We looked for the pressure at which the change in volume per atom of LaGa2Ni (Cmmm) comes to −10.1 %, allowing a tolerance of 0.4 %. Each run used r2SCAN in VASP 6.6.1. Bear in mind that we can only look at 3, 6, 9 and 12 GPa, since those are the settings for which runs can be done here.

The search begins at 6 GPa, which gives −5.7 %.

Too high so far, and one point is not enough to choose a direction. The second run, at 9 GPa, gives −8.0 %.

From the last two runs, a linear estimate places the target at about 11.7 GPa. At 12 GPa, the closest available setting, the result is −10.1 %.

That is close enough to the target of −10.1 %, and the search ends.

Each run discussed above appears in the table below, in the order it was performed.

\begin{tabular}{lr}
\hline
pressure (GPa) & change in volume (\%) \\
\hline
6 & -5.7 \\
9 & -8.0 \\
12 & -10.1 \\
\hline
\end{tabular}